A band gap of 2.586 eV, within 0.200 eV, is sought among 14 crystals of three elements, calculating the candidates one by one with HSE03 in VASP. The crystal structures had been relaxed beforehand with PBE.

The mean atomic mass of each candidate is already known and is listed below.

<table>
<tr><th>candidate</th><th>structure</th><th>mean atomic mass (u)</th></tr>
<tr><td>AlInP2</td><td>Cm</td><td>50.9</td></tr>
<tr><td>Rb3InO2</td><td>R-3c</td><td>67.2</td></tr>
<tr><td>HgPbTe2</td><td>R3m</td><td>165.7</td></tr>
<tr><td>InPS4</td><td>I-4</td><td>45.7</td></tr>
<tr><td>BaTiO3</td><td>Amm2</td><td>46.6</td></tr>
<tr><td>ScInO3</td><td>R-3c</td><td>41.6</td></tr>
<tr><td>Ga2In3As5</td><td>I-4m2</td><td>85.9</td></tr>
<tr><td>BaTiO3</td><td>P4mm</td><td>46.6</td></tr>
<tr><td>ZrSi3O8</td><td>Fmm2</td><td>25.3</td></tr>
<tr><td>Ga3InAs4</td><td>Cm</td><td>78.0</td></tr>
<tr><td>ZrHfO4</td><td>P-4m2</td><td>55.6</td></tr>
<tr><td>GeSnO3</td><td>Amm2</td><td>47.9</td></tr>
<tr><td>NbCuO3</td><td>R-3</td><td>40.9</td></tr>
<tr><td>TiGeO4</td><td>Cmmm</td><td>30.7</td></tr>
</table>

In crystals of three elements, as earlier results show, the band gap mostly falls as the mean atomic mass rises, being smaller where the mean atomic mass is higher, and the choice follows this. The first candidate is NbCuO3, with a band gap of 2.205 eV. Since the result is too low, TiGeO4 is taken next, with its lower mean atomic mass of 30.7 u. It gives 2.530 eV. The result meets the target of 2.586 eV within the tolerance, so this is the crystal sought.